# Matching a required minimum direct gap across crystals of space group R-3m

Among 11 crystals of space group R-3m, the crystal with a minimum direct gap of 2.95 eV, within 0.08 eV, was searched for by calculating candidates individually with PBE in GPAW. All calculations were carried out on structures relaxed beforehand with PBEsol.

Below, the candidates are listed together with their previously known mean atomic mass.

| candidate | mean atomic mass (u) |
|---|---|
| Ga2HgPb2O6 | 77.31 |
| YTlS2 | 89.35 |
| ZrHfO4 | 55.62 |
| NaPt2S3 | 84.89 |
| InCuBr4 | 83.00 |
| LiAgSb2F12 | 36.64 |
| KPt2S3 | 87.57 |
| BaHgF4 | 68.99 |
| MgZnO2 | 30.42 |
| LiPt2S3 | 82.21 |
| RbYS2 | 59.62 |

Among crystals of space group R-3m, earlier results show that a higher mean atomic mass generally goes with a smaller minimum direct gap. This trend guided the choice of candidates.

For the first candidate, Ga2HgPb2O6, the calculation gave 1.55 eV.

Since the value was too low, ZrHfO4 was calculated next, its mean atomic mass of 55.62 u being lower. The result was 3.73 eV.

A straight line through the last two results places the target at a mean atomic mass of about 63.38 u. Of the remaining candidates, RbYS2 (59.62 u) comes closest, and it gave 2.94 eV.

This crystal thus satisfies the target of 2.95 eV and concludes the search.